The task is to identify which of 9 crystals that contain nickel has a Debye temperature of 314 K, within 10 K. The Debye temperature is calculated for one candidate at a time with MACE-MPA-0 in MACE. Each candidate is listed below together with its known mean atomic mass.

| candidate | structure | mean atomic mass (u) |
|---|---|---|
| NiMo | P4/mmm | 77.3 |
| MnFe2Ni | P4/mmm | 56.3 |
| La2AlGa3Ni2 | Amm2 | 78.9 |
| Al3NiCuRu | P3m1 | 50.7 |
| In2Ni3Sb | P6/mmm | 87.9 |
| NiCu5Sn2 | Pmm2 | 76.7 |
| Ni4Te3Se | P-6m2 | 87.1 |
| ZnInNiBi | P3m1 | 112.0 |
| Mn2NiSnO6 | R3 | 38.3 |

Among crystals that contain nickel, a higher mean atomic mass has in earlier results mostly gone with a lower Debye temperature. The choice of candidates is guided accordingly.

A first calculation, for ZnInNiBi, gives 203 K. The result lies below the target, so In2Ni3Sb is taken next because of its lower mean atomic mass of 87.9 u. It gives 294 K. A straight line through the last two results puts the target at a mean atomic mass of about 82.6 u. Of the remaining candidates, La2AlGa3Ni2 comes nearest (78.9 u), and it gives 307 K. The crystal sought has thus been found after three runs.